Here's the question. At what strain along [100] under uniaxial stress does the mean nearest-neighbour distance of RhRu5 (Pmm2) reach 2.6125 Å, within 0.0010 Å? We answer it with PET-OMAD-S calculations in UPET. The choices are 0, +1.5, +3 and +4.5 %. Those are the only settings we can run.

Let's begin at 0 %. We get 2.6245 Å. Too high at the extreme setting. So we can drop that end and look only the other way. +3 % is next. The result is 2.6121 Å.

Close enough to 2.6125 Å. We can stop. Interpolating between runs, exactly 2.6125 Å would come at roughly +2.90 %.